### A search for a target mean nearest-neighbour distance of NaBr (rock salt) by adjusting the pressure

Using PBE in VASP 6.6.1, we search for the pressure that gives NaBr (rock salt) a mean nearest-neighbour distance of 2.87 Å, within 0.01 Å. At settings other than 0, 2, 4, 6 and 8 GPa, no runs could be done.

A first run at 0 GPa results in 3.01 Å. Up to this point the value was too high. It is known that pressure usually brings the atoms closer together, so the search moved to 2 GPa and obtained 2.93 Å. A straight line through the last two runs reaches the target at about 3.5 GPa. The nearest available setting is 4 GPa, which gives 2.87 Å. The difference from the target is within the tolerance, and the search was complete after three runs.

The table below lists all runs described above, in the order in which they were made.

```
pressure (GPa)  mean nearest-neighbour distance (Å)
0                                              3.01
2                                              2.93
4                                              2.87
```